**Selection among crystals of space group P4_2/mnm by formation energy**

The search covers 12 crystals of space group P4_2/mnm. Target: a formation energy of -0.357 eV/atom, tolerance 0.060 eV/atom. Each candidate is calculated separately with PBE in VASP.

The table below gives the mean atomic mass of every candidate, which is known beforehand.

| candidate | mean atomic mass (u) |
|---|---|
| Ta6V4Au5 | 151.62 |
| LuMn4As2 | 77.80 |
| Li3AgO3 | 25.24 |
| Li3AuO3 | 37.97 |
| YV4Si2 | 49.83 |
| GeO2 | 34.88 |
| ZrFe4Sb2 | 79.73 |
| ScCo4Si2 | 48.12 |
| HoNi4As2 | 78.51 |
| HfFe4Si2 | 65.43 |
| Ni5W6Mo4 | 118.69 |
| Li3CuO3 | 18.91 |

Within crystals of space group P4_2/mnm, earlier results link a higher mean atomic mass to a higher formation energy in most cases. The selection relies on this. First run: HfFe4Si2, giving -0.489 eV/atom. The result is below the target, so the next candidate has a higher mean atomic mass: LuMn4As2, at 77.80 u. It gives -0.403 eV/atom. The target of -0.357 eV/atom is met by this crystal, and the search stops here.